This search asks which of 10 crystals that contain calcium reaches a formation energy of −1.670 eV/atom, within 0.090 eV/atom. The formation energy is computed for a single candidate at each step, with PBE in CP2K 2026.2. From earlier calculations we already know the volume per atom of each candidate:

| candidate | volume per atom (Å³) |
|---|---|
| CaTi2SnO6 (Amm2) | 13.3 |
| Ca6SiGeO2 (Imm2) | 21.5 |
| CaZrO3 (cubic perovskite) | 14.1 |
| CaRuSO2 (P4/mmm) | 15.2 |
| CaZn3O4 (Cm) | 13.7 |
| Ca2CuGe (Amm2) | 25.4 |
| CaTi4S8 (R-3m) | 21.4 |
| Ca2GaAg (Amm2) | 27.3 |
| Ca2SnPbO6 (Fm-3m) | 14.7 |
| CaMgWMoO8 (I-4) | 12.5 |

Earlier results give us a hint for crystals that contain calcium. Those whose volume per atom is larger mostly have a formation energy that is higher, so we pick candidates with that in mind.

1. For CaMgWMoO8, the first candidate, we obtain −2.442 eV/atom.
2. We need to go up, so we try a larger volume per atom: CaRuSO2 at 15.2 Å³, which gives −1.280 eV/atom.
3. Linear estimate from the last two results: a volume per atom of about 14.3 Å³. The nearest remaining candidate is CaZrO3, with 14.1 Å³, and it gives −3.134 eV/atom.
4. A straight line through the last two results puts the target at a volume per atom of about 15.0 Å³. Of the crystals left, Ca2SnPbO6 comes nearest, at 14.7 Å³, and gives −1.652 eV/atom.

That matches the target of −1.670 eV/atom, so this is the crystal we were looking for, found after four runs.